We search for the strain along [0001] under uniaxial stress that brings the density of Y2Te2O (P-6m2) to 5.593 g/cm³, within 0.008 g/cm³, using AM05 calculations in VASP. The available settings are limited to -2, -1, 0, +1 and +2 %.

At -2 %, the first run yields 5.616 g/cm³. The result so far is too high. The search continues on the side indicated by the fact that stretching a crystal usually lowers its density, with -1 % giving 5.576 g/cm³. The target of 5.593 g/cm³ lies between the results for -2 % and -1 %, which are neighbouring settings, yet neither result is within tolerance. The search ends without a match. The nearest result, 5.576 g/cm³, comes from -1 %. Linear interpolation places the target at about -1.4 %.